At which strain along [0001] under uniaxial stress would the volume per atom of Co2NiAg (P3m1) come to 12.119 Å³, within 0.007 Å³? This was determined by PBEsol calculations in VASP. Only the settings -1, -0.5, 0, +0.5 and +1 % were available for the runs.

The first run, at 0 %, gave 12.087 Å³.

The current value was too low, and stretching a crystal usually gives it more volume. Accordingly, +0.5 % was chosen as the next setting. Its run gave 12.122 Å³.

With the result within the tolerance around the target of 12.119 Å³, the search was complete after two runs.

Interpolating between the runs, exactly 12.119 Å³ would have been reached at about +0.457 %.